# Screening films that contain osmium for a target surface energy

The search covered 12 films that contain osmium, and the aim was a surface energy of 2.34 J/m², within 0.05 J/m². The surface energy was obtained for each candidate in turn with MACE-MPA-0 in MACE 0.3.16. The mean nearest-neighbour distance of each candidate was known from earlier calculations and is listed in the following table.

| candidate | crystal structure | film | mean nearest-neighbour distance (Å) |
|---|---|---|---|
| ZrOs2(10-10) | P6_3/mmc | 4.5 Å | 2.6258 |
| Pt4Os(10-11) | R-3m | 7.1 Å | 2.6711 |
| OsS2(001) | Pa-3 | 11.2 Å | 2.2960 |
| OsO2(100) | rutile | 4.5 Å | 1.9358 |
| PtOsO4(010) | Cmmm | 6.4 Å | 1.9811 |
| LiOsO3(11-20) | R-3c | 5.1 Å | 1.8801 |
| Zr2CuOs(110) | P4/mmm | 9.2 Å | 2.7422 |
| BeOs2Si(110) | Heusler | 4.1 Å | 2.4137 |
| RuOsAs4(110) | P2/m | 10.6 Å | 2.4249 |
| HfOs(110) | CsCl type | 6.8 Å | 2.7560 |
| YOs2(10-10) | P6_3/mmc | 9.1 Å | 2.7087 |
| LaOs2Si2(100) | I4/mmm | 8.4 Å | 2.5284 |

Previous results had indicated that, among films that contain osmium, a larger mean nearest-neighbour distance usually meant a higher surface energy, and candidates were chosen with this in view. The first crystal calculated was OsS2(001). Its surface energy came out at 1.32 J/m². As the value was below the target, HfOs(110) was calculated next, having a larger mean nearest-neighbour distance, 2.7560 Å. It gave 2.35 J/m². This crystal was therefore the one sought, and the search ended after two runs.